Using VASP 6.6.1 with PBEsol, candidates among 12 crystals that contain fluorine are calculated one by one until one has a mean nearest-neighbour distance of 1.9485 Å, within 0.0200 Å.

Already available for all candidates is the mean atomic mass:

| candidate | mean atomic mass (u) |
|---|---|
| ZrTaF6 (Fm-3m) | 48.3 |
| KPdF3 (cubic perovskite) | 40.5 |
| Ba3CdF8 (Pm-3m) | 56.4 |
| CsHF2 (I4/mcm) | 43.0 |
| BaSrF4 (P4/nmm) | 50.2 |
| Na2MgF4 (I4/mmm) | 20.9 |
| NaClF2 (R-3m) | 24.1 |
| Hf2Te2H3F (Fmmm) | 79.3 |
| MnAg2F4 (I4/mmm) | 49.5 |
| Li2MnO2F (Cc) | 20.0 |
| Rb3TiF6 (I4/mmm) | 41.8 |
| AgPF4 (Cmmm) | 35.8 |

Among crystals that contain fluorine, a higher mean atomic mass mostly goes with a larger mean nearest-neighbour distance, according to earlier results. The choice follows this. Run 1 is MnAg2F4. Result: 2.0751 Å. The result is above target. Next comes KPdF3, whose mean atomic mass is lower at 40.5 u, and it gives 2.2862 Å. The rule of thumb fails for KPdF3: its result lies further off. The mean atomic mass is only a rough guide. To bring the value down, Li2MnO2F is chosen (mean atomic mass 20.0 u, lower). Result: 1.9378 Å. Match found. The search ends with this crystal.